We want to find the strain along [1-100] under uniaxial stress at which GeSb2Te4 (R-3m) has a volume per atom of 30.691 Å³, give or take 0.009 Å³. To do so, we run calculations with SevenNet-l3i5 in SevenNet. It helps to keep in mind that the calculations cover just -1, 0, +1 and +2 %, and nothing beyond these settings.

We begin at 0 %, which gives 30.631 Å³. The value so far is too low. Since stretching a crystal usually gives it more volume, the next setting to try is +2 %, on the side this points to. It gives 30.762 Å³. Drawing a straight line through the two most recent results points to about +0.9 %. We take the closest setting, +1 %, and get 30.690 Å³. This is close enough to the target of 30.691 Å³, so the search stops after three runs.